# Searching silicon-doped crystals that contain nitrogen for a wanted change in volume per atom

To find a change in volume per atom of 4.5 % within 0.2 % among 12 silicon-doped crystals that contain nitrogen, we calculated the candidates one at a time with MACE-MPA-0 in MACE 0.3.16. The table below lists the distance to the site's neighbours of each candidate, as found in earlier calculations.

```
candidate	crystal structure	defect	mean distance to neighbours (Å)
GaInSbN	R3m	Si-doped, cell of 28 atoms	1.74
Ga4P3N	P-43m	Si-doped, cell of 32 atoms	2.43
YScGaN3	P3m1	Si-doped, cell of 24 atoms	2.07
GaN	zinc blende	Si-doped, cell of 32 atoms	1.79
Al3Ga3As2N4	Cm	Si-doped, cell of 24 atoms	2.37
Al2PN	P3m1	Si-doped, cell of 36 atoms	2.37
TaNbAl2N4O2	P1	Si-doped, cell of 30 atoms	2.48
AlGaIn2N4	I-4	Si-doped, cell of 32 atoms	1.79
Al2GaInN4	P-42m	Si-doped, cell of 32 atoms	2.32
Ga3AlN4	Pm	Si-doped, cell of 32 atoms	1.79
Al3P2N	C222	Si-doped, cell of 24 atoms	2.40
Al2Ga4P3N3	P3m1	Si-doped, cell of 36 atoms	1.78
```

The choice is guided by earlier results for silicon-doped crystals that contain nitrogen, where the change in volume per atom is mostly larger when the distance to the site's neighbours is larger.

The first candidate is Si-doped Al2Ga4P3N3, with a change in volume per atom of -0.5 %.

Too low. We move to a larger distance to the site's neighbours and try Si-doped Al2GaInN4 (2.32 Å), which gives 4.4 %.

This is the crystal the search was after, found after two runs.